This part of the data set records a search for the biaxial strain in its plane that brings the minimum direct gap of ZrSnN2Cl2 (single layer) to 1.62 eV, to within 0.01 eV, using calculations with PBEsol in GPAW. Runs can be carried out at -2, -1, 0, +1 and +2 % and at no other settings.

Starting at 0 %, the value obtained is 1.58 eV. The result is too low, but one run cannot show which way the setting should change, so the next calculation is done at +1 %. It gives 1.55 eV. From a straight line through the previous two points, the target should lie at about -1.3 %. The run at -1 %, the closest setting available, returns 1.62 eV. With this the search was complete, since the result is within the tolerance.